Which of 9 crystals that contain gallium reaches a density of states at the Fermi level of 0.22 states/eV per atom, within 0.01 states/eV per atom? To answer this, the density of states at the Fermi level is computed with r2SCAN in the unnamed plane-wave code for one candidate at a time. A prior relaxation with PBE provided the crystal structures on which these calculations are based.

The following table lists the known mean atomic mass of each candidate.

```
candidate   structure  mean atomic mass (u)
ScGaGeSe4       I-4m2                 71.88
Al2GaCo2Pt       Cmmm                 72.77
Ti2GaCuO6      P4/mmm                 32.50
Al2GaNi2Pt       Cmmm                 72.69
GaInGeSe4       I-4m2                 81.87
AlGaFe2        P4/mmm                 52.10
GaGeBiSe4       I-4m2                 95.32
Al2Ga3Co5        R-3m                 55.78
Mn6GaAuC2      P4/mmm                 62.03
```

The choice is guided by earlier results for crystals that contain gallium, where the density of states at the Fermi level is mostly lower when the mean atomic mass is higher.

The search starts with Al2GaCo2Pt, and the calculation gives 0.30 states/eV per atom.

Since the result lies above the target, a crystal with a higher mean atomic mass is taken next: GaInGeSe4, at 81.87 u, which gives 0.27 states/eV per atom.

With the last result too high, GaGeBiSe4 is chosen next for its higher mean atomic mass of 95.32 u. Its calculation gives 0.22 states/eV per atom.

The result matches the target of 0.22 states/eV per atom within the tolerance, so the search stops with this crystal.